### Picking a crystal by its electron affinity from films with (010) faces that contain carbon

The task: among 12 films with (010) faces that contain carbon, find one with an electron affinity of 4.588 eV, within 0.100 eV. Each candidate takes a PBEsol calculation in Quantum ESPRESSO, run one after another.

Here is the band gap of each candidate, as found in earlier calculations.

| candidate | crystal structure | film | band gap (eV) |
|---|---|---|---|
| Si4GeC(010) | Imm2 | 3.6 Å | 0.176 |
| Al4CO4(010) | Cmc2_1 | 8.6 Å | 0.576 |
| CaC2(010) | C2/c | 8.2 Å | 1.903 |
| Si2GeSnC2(010) | Cm | 6.9 Å | 0.239 |
| Si3Ge4C(010) | Cm | 3.8 Å | 0.477 |
| MgCd2C3N6(010) | C2/m | 10.3 Å | 2.321 |
| KCSN(010) | Pbcm | 16.4 Å | 4.024 |
| LiHC2O2(010) | P-1 | 4.7 Å | 2.754 |
| Si2GeC(010) | Cm | 3.4 Å | 0.830 |
| LiC(010) | Immm | 9.6 Å | 2.809 |
| LaCO(010) | C2/m | 4.0 Å | 3.487 |
| Si6Ge3C(010) | Cm | 7.5 Å | 0.158 |

Among films with (010) faces that contain carbon, a larger band gap mostly goes with a smaller electron affinity, according to earlier results. This helps us choose. Starting with Si4GeC(010), we get an electron affinity of 4.227 eV. That is too low, so the next crystal should have a smaller band gap: Si6Ge3C(010), with 0.158 eV. It gives 4.591 eV. This crystal meets the target within the tolerance, and the search ends after two runs.